## The biaxial strain in the (110) plane that gives InSb (zinc blende) a chosen volume per atom

The task is to find a biaxial strain in the (110) plane for InSb (zinc blende). At that biaxial strain in the (110) plane, the volume per atom should be 34.734 Å³, within 0.070 Å³. Calculations with PET-MAD-S 1.6 in UPET answer this. The settings at which a calculation may be performed are restricted to -1.6, -0.8, 0, +0.8 and +1.6 %.

Start at 0 %. The result is 34.953 Å³. So far the result was too high. It is known that stretching a crystal usually gives it more volume. That pointed to −1.6 % as the next setting. The run gave 34.249 Å³. A straight line through the last two runs reaches the target at about −0.50 %. The nearest available setting is −0.8 %. It gives 34.606 Å³. The available settings cannot reach 34.734 Å³. The target lies between the results of the neighbours −0.8 % and 0 %. Each result is outside the tolerance. The nearer one belongs to −0.8 %: 34.606 Å³. On a straight line, the target would be reached at about −0.50 %.